## Finding the pressure that gives Li2TaNbO6 (Amm2) a target electronic permittivity

Here we search for the pressure that brings the electronic permittivity of Li2TaNbO6 (Amm2) to 3.409 within 0.020, using PBEsol in VASP 6.6.1. Our choice is restricted to 0, 5, 10 and 20 GPa, because these are the only settings at which a run can be done.

At 10 GPa, the starting point, the result is 3.583. Since the result is too high and one run gives no direction, we add a run at 0 GPa. It gives 3.359.

The target is bracketed by 0 GPa and 10 GPa. A run at 5 GPa, between the two, gives 3.475. The settings 0 GPa and 5 GPa are neighbours, and 3.409 lies between their results. Since neither is close enough, we report 0 GPa as the nearest, with 3.359. A straight line between the two results would give 3.409 at about 2.2 GPa.